We determine the biaxial strain in the (010) plane for which the minimum direct gap of LaBN2 (P-1) equals 2.04 eV within 0.01 eV, and we do so by running PBEsol calculations in GPAW. Only the settings -3, -1.5, 0 and +1.5 % are open to us for calculations.

At 0 %, our first run yields 2.23 eV. The value lies above the target. Since a single run does not tell us the direction, we try −1.5 % next and obtain 2.13 eV. From a linear estimate based on the last two runs, we expect the target near −2.8 %. We run at −3 %, the closest available setting, and obtain 2.04 eV. Since the value is within the tolerance, the search ends.